Using PBEsol in Quantum ESPRESSO 7.5, we look through 9 crystals of space group P3m1 that contain oxygen one by one for an elastic constant C12 of 111 GPa, within 2 GPa.

From previous calculations, the formation energy of each candidate is as follows.

```json
[
  {"candidate": "ScGa2InO6", "formation energy (eV/atom)": -2.1634},
  {"candidate": "YAlO3", "formation energy (eV/atom)": -3.0864},
  {"candidate": "MgZn2O3", "formation energy (eV/atom)": -1.8619},
  {"candidate": "MgBeO2", "formation energy (eV/atom)": -2.5527},
  {"candidate": "MgZnO2", "formation energy (eV/atom)": -2.0737},
  {"candidate": "MgZnCd2O4", "formation energy (eV/atom)": -1.4922},
  {"candidate": "MgHgO2", "formation energy (eV/atom)": -1.3988},
  {"candidate": "MgZn2CdO4", "formation energy (eV/atom)": -1.6278},
  {"candidate": "CaMgZnO3", "formation energy (eV/atom)": -2.2576}
]
```

Previous results for crystals of space group P3m1 that contain oxygen point to a trend: a higher formation energy mostly comes with a lower elastic constant C12. The search follows this trend. A first calculation, for MgZnCd2O4, yields an elastic constant C12 of 85 GPa. This is below the target, so we move to a crystal with a lower formation energy, namely MgZn2O3 (-1.8619 eV/atom), which gives 110 GPa. This crystal is the one sought, which ends the search after two runs.